Among 10 crystals of space group P6/mmm, which one comes to a volume per atom of 13.7 Å³, within 0.7 Å³? To find out, PBEsol calculations are run in VASP, one crystal at a time.

Below, the candidates are listed with their known mean atomic masses.

| candidate | mean atomic mass (u) |
|---|---|
| Sb | 121.8 |
| LaIr3B2 | 122.9 |
| Cr | 52.0 |
| ZnCd2Te3 | 112.2 |
| LuSi2 | 77.0 |
| ZrGe2 | 78.8 |
| TlPt | 199.7 |
| Cu2Te | 84.9 |
| Bi | 209.0 |
| TiSi2 | 34.7 |

Earlier results for crystals of space group P6/mmm show that those with a higher mean atomic mass mostly have a larger volume per atom. This guides the choice of the next candidate. For ZrGe2, the first candidate, the result is 18.6 Å³. Since the value lies above the target, we take TiSi2, whose mean atomic mass is lower at 34.7 u. Its result is 13.7 Å³. So this crystal meets the target 13.7 Å³, and no further candidates need to be checked.